The question addressed is which of 11 crystals of two elements reaches a maximum zone-centre phonon frequency without LO shift of 401.15 cm⁻¹, within 20.00 cm⁻¹. The maximum zone-centre phonon frequency without LO shift is obtained candidate by candidate from BLYP calculations in SIESTA. For each candidate, the volume per atom is available from earlier calculations. The values are as follows.

| candidate | structure | volume per atom (Å³) |
|---|---|---|
| Ti3Au | Cu3Au type | 17.5 |
| Nb2O5 | C2/m | 14.8 |
| ZrO2 | P4_2/nmc | 12.1 |
| TiRu | CsCl type | 15.3 |
| MgZn | Pmma | 18.0 |
| HfC | rock salt | 13.0 |
| TaC | rock salt | 11.6 |
| NbW | Cmmm | 17.6 |
| HfTi3 | P4/mmm | 19.2 |
| TiPt | CsCl type | 16.8 |
| NbRe | Cmmm | 17.0 |

For crystals of two elements, earlier results indicate that the maximum zone-centre phonon frequency without LO shift is mostly lower where the volume per atom is larger. This trend is used to choose the next candidate. For Ti3Au, the first candidate, the maximum zone-centre phonon frequency without LO shift comes out as 220.99 cm⁻¹. The value is below the target. A smaller volume per atom is therefore sought, and TiRu (15.3 Å³) is calculated next, giving 186.38 cm⁻¹. The result for TiRu moved away from the target, contrary to the rule of thumb. The volume per atom is evidently not the only factor, and the search continues. As the result falls short of the target, the next candidate should have a smaller volume per atom. HfC, at 13.0 Å³, is chosen and yields 389.91 cm⁻¹. Accordingly, this is the crystal sought, and the search is concluded.